# Tuning the lattice parameter c of AlN (wurtzite) by pressure

Target: a lattice parameter c of 4.822 Å (within 0.008 Å) for AlN (wurtzite). The pressure is varied and each setting is calculated with PBEsol in VASP. Calculations are available only at 0, 5, 10 and 20 GPa.

At 0 GPa, the starting point, the result is 4.984 Å. So far the value is too high. It is known that pressure usually shortens the lattice parameters. Accordingly 5 GPa is tried next and yields 4.939 Å. By linear estimate from the last two runs, the target lies near 18.0 GPa. The run at 20 GPa, the closest setting available, gives 4.820 Å. The result lies within the tolerance, and the search stops here.